## Finding the biaxial strain in the (001) plane at which SnO (P4/nmm) reaches a target volume per atom

Calculations with r2SCAN+rVV10 in VASP 6.6.1 are used to find the biaxial strain in the (001) plane at which the volume per atom of SnO (P4/nmm) equals 16.651 Å³ within 0.030 Å³. Only the settings -2.25, -1.5, -0.75 and 0 % are available for calculation, and no values in between can be run.

First, 0 %: the run gives 17.002 Å³. It is known that stretching a crystal usually gives it more volume. Because the current value is too high, the next run used -0.75 % and obtained 16.808 Å³. A linear estimate puts the target at roughly -1.36 %, so the next run is at -1.5 %, the closest setting. It gives 16.632 Å³. Since the result is within the tolerance, the search ends.

Taken together, the runs form the sequence shown in the table below, from first to last.

\begin{tabular}{lr}
\hline
strain (\%) & volume per atom (Å³) \\
\hline
0 & 17.002 \\
-0.75 & 16.808 \\
-1.5 & 16.632 \\
\hline
\end{tabular}